The share of Si replaced by Sn at which the density of states near the Fermi level of TiPdSi2 (P2_1/m) reaches 0.421 states/eV per atom within 0.005 states/eV per atom is sought. It is determined by revTPSS calculations with VASP. Relaxation of the crystal structures had been carried out with PBE in advance. The settings available for runs are limited to 0, 6.25, 12.5 and 25 %.

A first run is made at 6.25 %, giving 0.460 states/eV per atom. This is too high, and the direction is not yet known, so a second run is made at 12.5 %. It gives 0.516 states/eV per atom. From a straight line through the last two results, the target is expected at about 1.9 %. The run at 0 %, the nearest possible, gives 0.421 states/eV per atom. This result lies within the tolerance of the target value, so no further runs were made.